**Matching a wanted band gap within crystals of space group C2**

Using VASP 6.6.1 with r2SCAN, we calculate the band gap of 14 crystals of space group C2 one by one until one comes to 0.870 eV, within 0.200 eV. Known values of the mean nearest-neighbour distance, from earlier calculations, are as follows:

| candidate | mean nearest-neighbour distance (Å) |
|---|---|
| Rb4Ni3Pd3S8 | 2.52 |
| La3Y3Ta2O14 | 2.12 |
| TaNb5Al4Mo6 | 2.60 |
| AlIn3Ag4Te8 | 2.75 |
| Si4Se7S | 2.25 |
| Al2GaIn3Sb4As2 | 2.75 |
| LaY3Te4O4 | 2.47 |
| Ta3Si5Ge | 2.57 |
| La3YTa2Nb2O16 | 1.97 |
| Zr6TiGeO16 | 1.96 |
| Si11Ge | 2.36 |
| GaWP | 2.49 |
| SiO2 | 1.61 |
| ZrTiFe2Pb2Bi2O12 | 2.00 |

For crystals of space group C2, earlier results link a larger mean nearest-neighbour distance to a smaller band gap in most cases. Candidates are picked with this in mind.

The first result, for TaNb5Al4Mo6, is 0.000 eV.

The result falls short of the target. We move to a smaller mean nearest-neighbour distance and take GaWP (2.49 Å), which yields 0.000 eV.

This is too low, so the next candidate has a smaller mean nearest-neighbour distance: Si4Se7S, with 2.25 Å. It gives 2.871 eV.

A linear estimate from the last two results gives a mean nearest-neighbour distance of about 2.42 Å. The closest remaining candidate is LaY3Te4O4, at 2.47 Å, which yields 0.000 eV.

A straight line through the last two results puts the target at a mean nearest-neighbour distance of about 2.40 Å. Of the remaining candidates, Si11Ge comes nearest (2.36 Å), and it gives 0.770 eV.

That meets the target of 0.870 eV within the tolerance. The search ends here, after five runs.